# Crystals that contain tin: search by mean nearest-neighbour distance

This page follows a search among 11 crystals that contain tin for a mean nearest-neighbour distance of 2.571 Å, within 0.030 Å. Each candidate gets its own PET-OMat-S calculation in UPET.

The known mean atomic mass of every candidate appears in the following table.

```
candidate          mean atomic mass (u)
Li6CoSn2 (P-62m)                   37.6
CoAuSn2 (P-3m1)                   123.3
HgSnSe2 (R-3m)                    119.3
SiGeSn2O8 (I-4)                    38.8
SiSn (P2_1)                        73.4
Si3Ge2SnC2 (Cmm2)                  46.5
V3Fe3Sn2 (P-6m2)                   69.7
Si4Ge4SnPbC2 (Cm)                  62.7
LiMgPdSn (P4_222)                  64.1
In2NiSn (Heusler)                 101.8
Si3Sn2 (Cm)                        64.3
```

We choose candidates using a trend from earlier results for crystals that contain tin: where the mean atomic mass is higher, the mean nearest-neighbour distance is mostly larger. For CoAuSn2, the first candidate, we get 2.641 Å. Too high, so we pick HgSnSe2, with a lower mean atomic mass of 119.3 u, and get 2.961 Å. Contrary to the rule of thumb, the value for HgSnSe2 lies further off, so the mean atomic mass is not the whole story. Since the value is too high, we try In2NiSn, which has a lower mean atomic mass (101.8 u). It gives 3.056 Å. For In2NiSn, the value goes the wrong way, which shows that the mean atomic mass is not all that counts. Since the value is too high, we try Si4Ge4SnPbC2, which has a lower mean atomic mass (62.7 u). It gives 2.241 Å. Fitting a straight line to the last two results gives about 78.5 u for the mean atomic mass. The closest candidate left is SiSn (73.4 u), which yields 2.571 Å. That makes this crystal the one we want, and we stop here.